For FeNi6Pt (Fm-3m), the aim is a density of 11.09 g/cm³, within 0.01 g/cm³, and the biaxial strain in the (001) plane needed for it is sought through calculations with PBEsol in VASP. Runs could be performed at -1.5, -0.75, 0, +0.75 and +1.5 % and at no other settings.

Starting at 0 %, the value obtained is 11.19 g/cm³. Here the value was too high, and stretching a crystal usually lowers its density. The next setting chosen on that basis was +0.75 %, giving 11.13 g/cm³. A straight line through the last two runs reaches the target at about +1.25 %. The nearest available setting is +1.5 %, which gives 11.06 g/cm³. For the neighbouring settings +0.75 % and +1.5 %, the results fall on either side of 11.09 g/cm³ and both lie outside the tolerance. +1.5 % is the closer, with 11.06 g/cm³. A straight line between the two results meets the target at about +1.18 %.